This memo tracks a search through 14 crystals of space group C2/m for a transverse speed of sound of 5.50 km/s, within 0.10 km/s. Each candidate is run separately with PBEsol in the unnamed plane-wave code. Here is the known mean atomic mass for every candidate.

| candidate | mean atomic mass (u) |
|---|---|
| Sc4AlGaN6 | 30 |
| Y2Si2Se7 | 72 |
| Sc5GaN6 | 32 |
| Ta2Br | 147 |
| ScGa4In3O12 | 43 |
| Y2Si2S7 | 42 |
| Ti2Co3Pt2Ir | 107 |
| Al2NiS4 | 34 |
| LaY2Cu3O6 | 50 |
| Sc4GaN5 | 32 |
| MoP2 | 53 |
| CoRuSi4 | 45 |
| Y2Si2O7 | 31 |
| LuYO3 | 62 |

Earlier results for crystals of space group C2/m show that a higher mean atomic mass mostly goes with a lower transverse speed of sound. We use that to guide the choice. Our first run is on Al2NiS4, which gives 3.50 km/s. The result is below target, so a lower mean atomic mass is called for. Y2Si2O7 has 31 u and comes out at 3.84 km/s. Below target, so on to Sc4AlGaN6, where the mean atomic mass is lower (30 u). It gives 5.47 km/s. This crystal fits the requirement, which wraps up the search after three runs.